Exercise: a search through crystals of four elements for a chosen entropy at 298 K

The task is to find, among 12 crystals of four elements, a crystal whose entropy at 298 K is 23.87 J/(K·mol of atoms) within 0.90 J/(K·mol of atoms). We use PET-OMAD-S in UPET and calculate one candidate after the other. Before starting, here is the mean atomic mass of every candidate:

| candidate | structure | mean atomic mass (u) |
|---|---|---|
| La4SeSO4 | C2/m | 73.1 |
| Al2GaSb2P | P3m1 | 66.4 |
| GeSnSeS | R3m | 75.6 |
| AlGaSbP | P3m1 | 62.4 |
| HfTaCN | P4/mmm | 96.4 |
| BaAgSF | P4/nmm | 74.1 |
| CaZnC2O6 | R-3 | 22.5 |
| Al2InAsP2 | I-4m2 | 50.9 |
| CaGaSiH | P3m1 | 34.7 |
| Si2GeSnO8 | Cmmm | 31.3 |
| Mg2TiSnO6 | R3 | 31.1 |
| TiAlIrRu | F-43m | 92.0 |

For crystals of four elements, a higher mean atomic mass mostly goes with a higher entropy at 298 K, according to earlier results. This helps us decide which candidate to try. For La4SeSO4, our first candidate, the calculation gives 30.98 J/(K·mol of atoms). That is too high, so the next candidate should have a lower mean atomic mass: Al2InAsP2, with 50.9 u. It gives 27.61 J/(K·mol of atoms). Fitting a straight line through the last two results, the target lies near a mean atomic mass of 26.3 u. So we try CaZnC2O6, with a mean atomic mass of 22.5 u, and obtain 17.78 J/(K·mol of atoms). From a linear estimate based on the last two runs, the target should lie at a mean atomic mass near 40.1 u. The closest candidate left is CaGaSiH, with 34.7 u. Its result is 24.01 J/(K·mol of atoms). The result is within the tolerance, and this crystal is the one the search was after.